We look for the strain along [001] under uniaxial stress that brings the mean nearest-neighbour distance of Mg2Si (antifluorite) to 2.745 Å within 0.002 Å, using r2SCAN+rVV10 in VASP 6.6.1. Runs are possible at -3, -1.5, 0, +1.5 and +3 %, and at no other setting.

A first run at 0 % returns 2.736 Å. The current result is too low. We use the fact that stretching a crystal usually moves its atoms apart and choose +1.5 % as the next setting. This run gives 2.746 Å. We accept this result, since it falls within the tolerance around the target 2.745 Å. The search ends after two runs. Between the runs, an interpolation places the exact value of 2.745 Å near +1.35 %.